### Screening crystals of space group R3m that contain sulfur by band gap

Search among 9 crystals of space group R3m that contain sulfur for a band gap of 1.604 eV, within 0.070 eV. Each candidate is calculated separately with r2SCAN+D3(BJ), using GPAW.

Earlier calculations give the mean nearest-neighbour distance for each candidate, as listed below.

```
candidate  mean nearest-neighbour distance (Å)
MoTeS                                     2.52
Al2SeS                                    2.38
In2SeS                                    2.58
WS2                                       2.40
Ga2SeS                                    2.40
GaS                                       2.34
ZrSeS                                     2.62
NbS2                                      2.47
TaTeS                                     2.57
```

For crystals of space group R3m that contain sulfur, earlier results indicate that the band gap is mostly smaller where the mean nearest-neighbour distance is larger. The choice of candidates follows this trend. The first candidate is In2SeS. Its band gap comes out at 1.005 eV. Too low, so a smaller mean nearest-neighbour distance is chosen: MoTeS, at 2.52 Å. Result: 0.575 eV. The rule of thumb fails for MoTeS, whose result moved away from the target. So the mean nearest-neighbour distance is not sufficient as a guide, and the search proceeds. Since the value is below the target, we move to a smaller mean nearest-neighbour distance and take Al2SeS, whose mean nearest-neighbour distance is 2.38 Å. The result is 1.646 eV. The tolerance is met, and the search ends with this crystal.